Matching a target volume per atom in Ba2Ca2Zn3HgO8 (P4/mmm) through the strain along [100] under uniaxial stress

At what strain along [100] under uniaxial stress does Ba2Ca2Zn3HgO8 (P4/mmm) get a volume per atom of 15.039 Å³, within 0.005 Å³? Calculations with PBEsol in VASP 6.6.1 answer that. Runs were only possible at -0.8, 0, +0.8 and +1.6 %, so the answer is limited to those points.

The first run, at +0.8 %, gives 14.999 Å³.

Here the physics helps: stretching a crystal usually gives it more volume. With the current value too low, the search moves to +1.6 %, giving 15.037 Å³. That is within tolerance of the target, so the search stops here.